Finding a crystal with a given minimum direct gap among crystals of four elements

Task: find which of 9 crystals of four elements had a minimum direct gap of 4.0 eV, within 0.2 eV. The minimum direct gap was calculated with HSE06 in VASP, one candidate at a time. Geometry: relaxed with PBE prior to the calculations recorded here. Known beforehand, the mean atomic mass of each candidate is listed below.

| candidate | structure | mean atomic mass (u) |
|---|---|---|
| KLiSO | P3m1 | 23.52 |
| CdHgTeSe | R3m | 129.89 |
| BaLa3Sb3S | P-6m2 | 118.93 |
| Y2BiSbO7 | Imma | 56.41 |
| Zn3Hg5SeS7 | P3m1 | 93.91 |
| AlGaInSb3 | P3m1 | 96.13 |
| NaZr2BiO6 | P4mm | 51.04 |
| YGa3B4O12 | R32 | 26.67 |
| Li2TaPO6 | P4/m | 32.18 |

The next candidate was chosen using earlier results for crystals of four elements, in which a higher mean atomic mass mostly came with a smaller minimum direct gap.

1. Started with AlGaInSb3, which gave 0.4 eV.
2. Result too low. Moved to a lower mean atomic mass with Li2TaPO6 (32.18 u): 4.3 eV.
3. To bring the value down toward the target, a higher mean atomic mass was tried: NaZr2BiO6, at 51.04 u, which gave 4.1 eV.

Its result lay within the tolerance, so this was the crystal looked for. The search ended after three runs.